The task is to find the share of N replaced by P at which the mean nearest-neighbour distance of GaN (wurtzite) reaches 1.9578 Å, within 0.0200 Å. Each run is a MACE-MPA-0 calculation in MACE 0.3.16. Only the settings 0, 16.7, 66.7, 83.3 and 100 % are supported for runs.

Starting at 83.3 %, the run returns 2.2161 Å.

The value is above the target, and the direction is not yet known. A second run is made at 16.7 %, giving 2.0061 Å.

From the last two runs, a linear estimate places the target at about 1 %. At 0 %, the nearest setting available, the result is 1.9621 Å.

The result matches the target 1.9578 Å within the tolerance, so no further runs are needed.